To find which of 8 crystals that contain nitrogen reaches an effective hole mass of 0.715 mₑ (within 0.006 mₑ), candidates were run one by one with PBE in PySCF.

From earlier calculations, the minimum direct gap of each candidate is:

| candidate | structure | minimum direct gap (eV) |
|---|---|---|
| YSc2AlN4 | P4mm | 0.42 |
| Al3InN4 | Pm | 2.07 |
| AlInB2N4 | P3m1 | 0.68 |
| YAl2GaN4 | P3m1 | 2.43 |
| Al2GaInN4 | P3m1 | 1.21 |
| ScAl2GaN4 | P3m1 | 3.04 |
| YSc2GaN4 | P4mm | 0.49 |
| ScInN2 | Pmmn | 1.83 |

As earlier results for crystals that contain nitrogen show, a larger minimum direct gap usually means a larger effective hole mass. Candidates are chosen with this in mind.

1. ScInN2 was calculated first and gives 0.579 mₑ.
2. Next, ScAl2GaN4, picked for its larger minimum direct gap of 3.04 eV because the last value was too low. It returns 0.712 mₑ.

The crystal meets the requirement, so no further candidates are checked. Total: two runs.